We search 11 crystals that contain bismuth for one with a mean nearest-neighbour distance of 2.54 Å (to within 0.02 Å), calculating candidates one by one with LDA in GPAW. We list the known mean atomic mass for each candidate here.

| candidate | structure | mean atomic mass (u) |
|---|---|---|
| Ba2Mg4Bi3As | Cm | 107 |
| MgNiBi | half-Heusler | 97 |
| LuPtBi | half-Heusler | 193 |
| BiSbTe2Se | R3m | 133 |
| AgBiO2 | R-3m | 87 |
| Li2AgBi | Heusler | 83 |
| NaBiS2 | I4_1/amd | 74 |
| LiBi | P4/mmm | 108 |
| Mg3BiAs2P | P-6m2 | 66 |
| CaBi3 | Cu3Au type | 167 |
| BiIO | P4/nmm | 117 |

In earlier results for crystals that contain bismuth, candidates with a higher mean atomic mass were mostly those with a larger mean nearest-neighbour distance. This informs which one we try next.

We start with NaBiS2, which gives 2.78 Å. To bring the value down, the search moves to a lower mean atomic mass and takes Mg3BiAs2P (66 u), which gives 2.55 Å. This is the crystal we were after, which completes the search.